## Finding a target electron–phonon coupling constant among crystals of four elements

The target is an electron–phonon coupling constant of 0.67, with a tolerance of 0.02. The candidates are 14 crystals of four elements. The electron–phonon coupling constant comes from PBEsol calculations in the unnamed plane-wave code, one crystal at a time. Earlier calculations provide these values of the Drude plasma energy:

\begin{tabular}{lrr}
\hline
candidate & structure & Drude plasma energy (eV) \\
\hline
ZrTaCN & R3m & 6.781 \\
TiNb2CN2 & P-6m2 & 4.226 \\
Hf2TiCN2 & P-3m1 & 5.905 \\
VWPC & R3m & 4.095 \\
TaRuWMo & F-43m & 5.039 \\
TiTaSiC3 & Imm2 & 5.309 \\
AlWMoC & P3m1 & 4.188 \\
TiTaIrMo & F-43m & 4.011 \\
WMoSiGe & Pmm2 & 3.423 \\
AlCuIrRu & P3m1 & 4.822 \\
Ni2Pt2SiGe & P4mm & 3.542 \\
NbMo2CN2 & P-6m2 & 4.175 \\
Sr2NiCuAs2 & P-6m2 & 3.305 \\
NbWSi2Ge2 & Cmmm & 4.186 \\
\hline
\end{tabular}

Among crystals of four elements, those with a higher Drude plasma energy mostly have a larger electron–phonon coupling constant. The search uses this as a guide.

NbWSi2Ge2 is calculated first. It gives 0.22.

Below the target. The search turns to Hf2TiCN2, whose Drude plasma energy is 5.905 eV, a higher value. Its result is 0.67.

The crystal meets the target. No further candidates are needed.